The question is which of 14 crystals that contain germanium has a minimum direct gap of 4.2 eV, within 0.2 eV. The minimum direct gap is calculated for one candidate at a time with PBEsol in VASP 6.6.1. The formation energy values below come from earlier calculations, one for each candidate.

```
candidate    structure  formation energy (eV/atom)
SiGeO4          P6_3mc                      −2.221
Si3GeO8           Cmmm                      −2.549
Tl2Ge2I3Br3         Cm                      −0.664
Cu2GeS3             Cc                      −0.368
LiTaGeO5          C2/c                      −2.398
WGeO5             I4mm                      −1.788
SiGe              Pnnm                       0.024
Zr3GeO8          I-42m                      −3.129
Si3GeC4           Amm2                      −0.105
ZrSiGe2O8         Pmmm                      −2.295
GeSnO4            P312                      −1.495
Mg2GeO4         spinel                      −2.452
Si2GeSnO8           Pm                      −2.204
GeSnO4            R-3m                      −1.412
```

For crystals that contain germanium, earlier results show that those with a higher formation energy mostly have a smaller minimum direct gap. That helps decide which candidate to try next.

The first candidate, GeSnO4 (P312), gives 2.5 eV. Since the result is too low, I moved to a crystal with a lower formation energy, namely Si3GeO8 (−2.549 eV/atom), which gives 3.9 eV. The value is below the target. A crystal with a lower formation energy is needed, so I took Zr3GeO8 (formation energy of −3.129 eV/atom), and it gives 4.2 eV. That is within tolerance, so this crystal is the answer to the search.